**Searching crystals of space group R3m for a target longitudinal speed of sound**

The search is for a crystal among 10 crystals of space group R3m whose longitudinal speed of sound is 6.7 km/s, within 0.1 km/s. Candidates are calculated one at a time with PBEsol in the unnamed code.

From earlier calculations, the volumes per atom of the candidates are as follows.

| candidate | volume per atom (Å³) |
|---|---|
| AlGa2In2Sb5 | 31.087 |
| Al3In2AsP4 | 22.814 |
| Cu3AsSeS3 | 18.595 |
| Sc2GaIn2N5 | 11.362 |
| GeSnSeS | 22.814 |
| Al2In3P5 | 23.335 |
| ZnGeN2 | 11.503 |
| YSc3InN5 | 12.047 |
| Zn4CdSe2S3 | 21.503 |
| Ti7TaC4 | 13.090 |

Since earlier results for crystals of space group R3m mostly pair a larger volume per atom with a lower longitudinal speed of sound, the candidates are chosen accordingly. The calculation for the first candidate, GeSnSeS, yields 4.0 km/s. The result is too low. The next candidate therefore has a smaller volume per atom: ZnGeN2, at 11.503 Å³, which gives 6.7 km/s. This crystal is therefore the one sought, and the search ends.